This problem asks for the thickness of a film with (010) faces that brings the work function of Ta2VC3 (Immm) to 3.90 eV, within 0.02 eV. Each run is a PBEsol calculation in the unnamed plane-wave code. A run may be performed at each of the settings 4.4, 6.5, 8.7 and 10.9 Å, but at no other setting.

At 8.7 Å, the first calculation yields 3.82 eV.

This value is too low. Since a single run does not show in which direction to move, a second run is made at 6.5 Å. It gives 3.73 eV.

Since the last step went the wrong way, 10.9 Å, on the opposite side, is tried next. The result is 3.91 eV.

The target is thus met within the tolerance, and the search concludes after three runs.

For reference, all runs are collected in the following table in the sequence in which they were made.

| thickness (Å) | work function (eV) |
|---|---|
| 8.7 | 3.82 |
| 6.5 | 3.73 |
| 10.9 | 3.91 |